Screening crystals of space group I-42d by density

Our target is a density of 2.403 g/cm³, within 0.100 g/cm³, among 16 crystals of space group I-42d. The density is calculated one crystal at a time with LDA in Quantum ESPRESSO. The table below gives the mean atomic mass of each candidate, which is known beforehand.

| candidate | mean atomic mass (u) |
|---|---|
| LiInTe2 | 94 |
| MgGeAs2 | 62 |
| LiBS2 | 20 |
| AgBS2 | 46 |
| SiO2 | 20 |
| MgGeP2 | 40 |
| CuBS2 | 35 |
| InAlN2 | 42 |
| MgSiAs2 | 51 |
| CuBSe2 | 58 |
| Be2TeSe | 56 |
| CaTiN2 | 29 |
| AlAgTe2 | 98 |
| AlCuSe2 | 62 |
| CuPN2 | 31 |
| GeS2 | 46 |

For crystals of space group I-42d, earlier results suggest a simple rule: a higher mean atomic mass mostly means a higher density. We follow it here.

The first candidate is MgGeAs2, and its density comes out as 4.270 g/cm³. That is too high, so next we take a crystal with a lower mean atomic mass: CaTiN2, whose mean atomic mass is 29 u. It gives 3.553 g/cm³. Since the result is above the target, we pick LiBS2, with a lower mean atomic mass of 20 u. Result: 2.419 g/cm³. So this is the crystal we wanted, and the search ends here.